Here I look among 8 crystals that contain oxygen for one with an elastic constant C44 of 17.16 GPa within 3.00 GPa, calculating each candidate in turn with PBE in the unnamed plane-wave code. Earlier calculations give the formation energy of each candidate, as listed below.

```
candidate,structure,formation energy (eV/atom)
KBa4P3O,I4/mcm,-1.3143
Sr2HfNbO6,P4/mmm,-3.0260
TaAlPb2O6,Fm-3m,-2.1861
Sc2AlInO6,R3,-2.8299
Y2Si3N4O3,P-42_1m,-2.0639
WMoO6,P4/mmm,-1.9885
Cu4SO,P-43m,-0.2514
Al3InO6,R3,-2.5631
```

Among crystals that contain oxygen, a higher formation energy has mostly gone with a lower elastic constant C44 in earlier results, and this guides my choice. I begin with WMoO6 and get an elastic constant C44 of 66.33 GPa. The result is above the target. Next I try Cu4SO, whose formation energy is higher (-0.2514 eV/atom), and obtain 3.49 GPa. To bring the value up I need a lower formation energy, so I calculate KBa4P3O (-1.3143 eV/atom) and find 17.30 GPa. That matches the target of 17.16 GPa within the tolerance, so I stop here.